The target is a mean nearest-neighbour distance of 2.6082 Å for CuPt (R-3m), with a tolerance of 0.0030 Å. We vary the pressure and calculate each setting with PBEsol in the unnamed plane-wave code. Only the settings 0, 5, 10, 15 and 20 GPa can be computed, and the search is restricted to these values.

Our starting point is 10 GPa, which gives 2.5931 Å. The result so far is too low, and pressure usually brings the atoms closer together. On that basis the search continues with 5 GPa, which returns 2.6103 Å. This meets the target of 2.6082 Å within the tolerance, so no further runs are needed.